A screen of point defects in crystals that contain strontium for a chosen substitution energy

Using MACE-MPA-0 in MACE 0.3.16, the substitution energy was computed candidate by candidate to find, among 9 point defects in crystals that contain strontium, one at 2.456 eV within 0.200 eV.

The change in volume per atom of each candidate, known from earlier calculations, is listed below.

| candidate | crystal structure | defect | change in volume (%) |
|---|---|---|---|
| Sr2TaGaO6 | I4/m | Cl-doped, cell of 40 atoms | 2.4 |
| SrLu2O4 | Cmcm | Ca-doped, cell of 28 atoms | -1.3 |
| SrHfB2C2 | P-3m1 | P-doped, cell of 24 atoms | 5.3 |
| SrLi4S2Br2 | P4/mmm | Hg-doped, cell of 36 atoms | 0.9 |
| Sr2TiNbO6 | I4/m | La-doped, cell of 30 atoms | -0.1 |
| BaSrBrN | R3m | O-doped, cell of 28 atoms | -0.7 |
| BaSrTi2O6 | R3m | As-doped, cell of 30 atoms | 6.2 |
| Sr3MnN3 | P6_3/m | B-doped, cell of 28 atoms | 1.8 |
| Sr2Cu3O5 | Cmmm | N-doped, cell of 40 atoms | 0.1 |

Among point defects in crystals that contain strontium, a larger change in volume per atom had mostly gone with a higher substitution energy in earlier results, and this was used to select the next candidate.

First, -0.215 eV was obtained for La-doped Sr2TiNbO6.

To raise the result, we selected Cl-doped Sr2TaGaO6, whose change in volume per atom of 2.4 % was larger, and obtained 3.535 eV.

Drawing a straight line through the last two results gave an estimated change in volume per atom of about 1.7 %. The closest remaining candidate was B-doped Sr3MnN3, with 1.8 %, which gave 2.975 eV.

A linear estimate from the last two results indicated a change in volume per atom of about 1.2 %. The nearest remaining candidate, Hg-doped SrLi4S2Br2 (0.9 %), yielded 2.541 eV.

This value fell within the tolerance, so the crystal was accepted and the search was concluded.